Which share of Se replaced by S puts the lattice parameter a of GeSe (single layer) at 3.75 Å, within 0.01 Å? Calculations with PBEsol in GPAW settle it. Runs are only available at 0, 25, 50, 75 and 100 %.

The first run, at 25 %, gives 3.90 Å. That is too high, and one run doesn't tell which way to go, so I tried 0 %: 3.94 Å. Wrong way. Going to the other side, 50 % gives 3.86 Å. Correct direction, too small a step. Next run at 75 %: 3.80 Å. A linear estimate from the last two runs points to about 96 %, so I ran the nearest setting, 100 %: 3.75 Å. That meets the target of 3.75 Å within the tolerance, so no further runs are needed.